It is to be found which of 9 crystals that contain niobium reaches an effective electron mass of 0.482 mₑ to within 0.060 mₑ. For this, PBE calculations in VASP are run on one candidate at a time. The following table lists the band gap of the candidates, taken from earlier calculations.

```
candidate,band gap (eV)
LaMg2NbO6 (C2/m),2.98
NbBiO4 (Cmmm),1.47
BaNbSbO6 (P312),2.41
Nb2MnCoSb2 (R3m),0.30
NaLi3Nb2Sb2O12 (R3),2.55
Sc2TaNbO8 (P1),2.63
Na3LiNb4O12 (R3),4.01
TaNbAg2O6 (C2/c),2.21
Sc2TaNbO8 (P2),3.61
```

In choosing candidates, use is made of earlier results for crystals that contain niobium, in which a larger effective electron mass was mostly found where the band gap was larger.

A first calculation was made for Na3LiNb4O12, giving 2.323 mₑ. Since the result was too high, Nb2MnCoSb2 was chosen next for its smaller band gap of 0.30 eV. A value of 0.297 mₑ was obtained. The value is too low. The search moves to a larger band gap. For NbBiO4, with 1.47 eV, the result is 0.574 mₑ. The search has been concluded without a match. On the basis of the results obtained so far and the rule used to guide the search, the wanted crystal is expected to have a band gap between 0.30 eV and 1.47 eV, but none of the untried candidates falls in that range. The closest result, 0.574 mₑ, was obtained for NbBiO4.